This study searches for the biaxial strain in the (001) plane that brings the strain normal to the plane of TiSiO4 (Cmmm) to 0.92 %, to within 0.09 %, using PBEsol calculations in VASP 6.6.1. Runs can be performed at -1.5, -0.75, +0.75 and +1.5 %, and at no settings in between.

Starting from +1.5 %, the first result is -0.81 %.

At this point the result is too low. It is known that a crystal that is stretched in a plane usually gets thinner across it. This points the search toward +0.75 %, where the value is -0.42 %.

A linear estimate from the last two results places the target near -1.83 %, so the next run is at -1.5 %, the closest available setting. It yields 0.93 %.

That value is close enough to the target of 0.92 %, and no further runs are needed.

For reference, the runs described so far are listed below in the order of calculation.

| strain (%) | normal strain (%) |
|---|---|
| 1.5 | -0.81 |
| 0.75 | -0.42 |
| -1.5 | 0.93 |